Using UPET and PET-OMat-S, the transverse speed of sound is calculated for candidates from a set of 10 crystals of four elements, one at a time, until a value within 0.080 km/s of 3.657 km/s is found.

The volume per atom of each candidate, known from earlier calculations, is listed below.

```
candidate   structure  volume per atom (Å³)
CoNi7SiGe7         Cm                 13.39
CrMoCN          P-6m2                  9.22
ZnCd4Te3S2        R3m                 30.71
Hf2CoCuGe2        R3m                 17.04
Cu2GeTeS2        Imm2                 21.33
MgCr4CoO8       F-43m                 10.91
Nb4BP2N         P-3m1                 13.97
CrWMo2N4        P-3m1                  9.75
Zr2TiMoN2        Amm2                 14.20
Cr4W3MoN8       P-3m1                  9.33
```

The choice is guided by earlier results for crystals of four elements: in these, the transverse speed of sound is mostly lower where the volume per atom is larger. Starting with CrWMo2N4, the calculation yields a transverse speed of sound of 4.337 km/s. The value is too high. Nb4BP2N, with its larger volume per atom of 13.97 Å³, is calculated next and yields 3.881 km/s. The two most recent results, on a straight line, reach the target at a volume per atom of approximately 16.04 Å³. Calculated next: Hf2CoCuGe2 (17.04 Å³), with 2.689 km/s. Assuming a linear relation between the last two points gives 14.55 Å³. The remaining candidate closest to this in volume per atom is Zr2TiMoN2 (14.20 Å³). Its value is 3.707 km/s. The value lies within the tolerance around the target of 3.657 km/s, so this crystal is the one sought.